Searching crystals of four elements for a target formation energy

The task is to find, among 10 crystals of four elements, a crystal whose formation energy is -3.530 eV/atom within 0.070 eV/atom. Each candidate is calculated in turn with r2SCAN+D3(BJ)-ATM, using the unnamed plane-wave code. Previous calculations supply the volume per atom for all candidates. They are collected in the following table.

```
candidate           volume per atom (Å³)
AlGa2InAs4 (Amm2)                 23.896
SiGeSn2O8 (I-4m2)                 10.936
LaScAl2O6 (R32)                   10.199
GaTlCu2S4 (I-42m)                 20.098
HfTi2Ta2Si5 (R3m)                 16.957
ReMo3Se3S5 (P3m1)                 19.139
YSc2In2N5 (R3m)                   12.419
ZnSnAsP (R3m)                     23.643
In4TeSeS2 (P3m1)                  29.576
Al3CuP2Se2 (P-4m2)                20.836
```

Guide for the search: in earlier results for crystals of four elements, a larger volume per atom mostly came with a higher formation energy.

For the first candidate, AlGa2InAs4, the result is -0.446 eV/atom. This is too high, so the next candidate has a smaller volume per atom: LaScAl2O6, at 10.199 Å³. It gives -3.533 eV/atom. This is the crystal sought. It was found after two runs.